The lattice parameter c of Ti4Mo2CN (P-3m1) as a function of pressure

Using PBE in Quantum ESPRESSO 7.5, we look for the pressure at which Ti4Mo2CN (P-3m1) reaches a lattice parameter c of 14.2117 Å, allowing a deviation of 0.0100 Å. It is worth keeping in mind that the runs are limited to a fixed set of settings, namely 0, 2, 4 and 8 GPa.

At 0 GPa, the starting point, the result is 14.3203 Å.

As pressure usually shortens the lattice parameters, and the present value is too high, the search moves towards 4 GPa. With this setting we obtain 14.2070 Å. With 14.2070 Å at 4 GPa, the target of 14.2117 Å is met, and the search ends after two runs.